### Searching crystals of three elements for a target band gap

Among 13 crystals of three elements, we seek one with a band gap of 0.901 eV, allowing a deviation of 0.200 eV. Each candidate is calculated separately with DD-r2SCANH, using the unnamed code. The crystal structures used here had already been relaxed with HSE06 before these calculations were run. The known mean atomic masses of the candidates are given in the table that follows.

| candidate | structure | mean atomic mass (u) |
|---|---|---|
| MgHfO3 | R-3 | 50.2 |
| WMoSe6 | P4/n | 94.2 |
| MgTi2O5 | Cmcm | 25.0 |
| LaGaO3 | R-3c | 51.3 |
| Zn2HgS3 | P1 | 71.3 |
| CuScO2 | R-3m | 35.1 |
| Pb2TeSe | Pmmm | 155.2 |
| ZnGeS3 | R-3 | 46.8 |
| BaSrO4 | Cmmm | 48.2 |
| Sc6AsN5 | P31m | 34.6 |
| LuBiO4 | I4_1/a | 74.7 |
| AgGaS2 | P3m1 | 60.4 |
| AgGaS2 | I-42d | 60.4 |

In earlier results for crystals of three elements, a smaller band gap mostly appears together with a higher mean atomic mass, and the search used this relation to decide which candidates to calculate.

A first calculation, for ZnGeS3, returns 2.194 eV. That result is too high, so the next candidate is a crystal with a higher mean atomic mass: Zn2HgS3, whose mean atomic mass is 71.3 u. It gives 1.869 eV. From a straight line through the previous two points, the target should correspond to a mean atomic mass of about 144.3 u. The candidate nearest to this is Pb2TeSe, with 155.2 u, which gives 0.781 eV. That result matches the target of 0.901 eV, so this crystal is the one that was sought.